Finding a crystal with a chosen volume per atom among crystals of two elements

The task is to find, among 15 crystals of two elements, a crystal with a volume per atom of 15.65 Å³, to within 1.00 Å³. Each candidate is calculated separately with MACE-MPA-0+D3(BJ) in MACE. The table below gives the mean atomic mass of each candidate, which is known in advance.

| candidate | mean atomic mass (u) |
|---|---|
| InS (Pnnm) | 73 |
| MgTe (P6_3mc) | 76 |
| PbI2 (R-3m) | 154 |
| BeTe (wurtzite) | 68 |
| BeSe (P-3m1) | 44 |
| TiO2 (P4_2/mnm) | 27 |
| CsBr (P6_3/mmc) | 106 |
| Na2O (Pn-3m) | 21 |
| Se2C (R-3c) | 57 |
| HfC (zinc blende) | 95 |
| BeI2 (Ibam) | 88 |
| YI3 (C2/m) | 117 |
| PtI2 (P2_1/c) | 150 |
| MgCl2 (CdI2 type) | 32 |
| SiO2 (P6_322) | 20 |

For crystals of two elements, earlier results suggest a pattern. Where the mean atomic mass is higher, the volume per atom is mostly larger as well. We let this guide the search.

We begin with BeI2. Its volume per atom comes out as 32.15 Å³.

The value is above the target. We therefore choose MgCl2, which has a lower mean atomic mass of 32 u, and obtain 22.20 Å³.

That is too high, so next we pick a crystal with a lower mean atomic mass: SiO2, at 20 u. It gives 15.72 Å³.

We are now within the tolerance, so this is the crystal the search was meant to find.